## Selecting from crystals that contain hafnium on the basis of effective hole mass

One at a time, 11 crystals that contain hafnium are calculated with r2SCAN+rVV10 in VASP 6.6.1 until one shows an effective hole mass of 0.936 mₑ, within 0.100 mₑ. Structural relaxation preceded these calculations and was done with PBEsol.

The table below summarises the minimum direct gap of the candidates, known from earlier calculations.

```
candidate,structure,minimum direct gap (eV)
Hf2SN2,P6_3/mmc,2.313
HfSiSn2O8,Cmm2,2.659
Hf3Si3N8,R3,3.210
BaHfBi2O6,R32,0.900
HfGeO4,I-4m2,3.897
Hf2SnPb3O9,P4mm,3.054
HfSi2SnO8,Pmmm,2.623
HfTi3O8,Cm,3.453
HfTiO4,I-4m2,2.918
ZrHfGe2O8,I-4m2,4.976
Hf3Ge3N8,C2,2.131
```

Since earlier results for crystals that contain hafnium show a larger minimum direct gap mostly going with a larger effective hole mass, the candidates are chosen accordingly.

1. The first candidate is HfSiSn2O8, and its effective hole mass comes out as 1.656 mₑ.
2. Since the result is too high, the next candidate has a smaller minimum direct gap. This is Hf3Ge3N8, at 2.131 eV, and it gives 0.942 mₑ.

The crystal thus meets the target within the tolerance, and the search ended.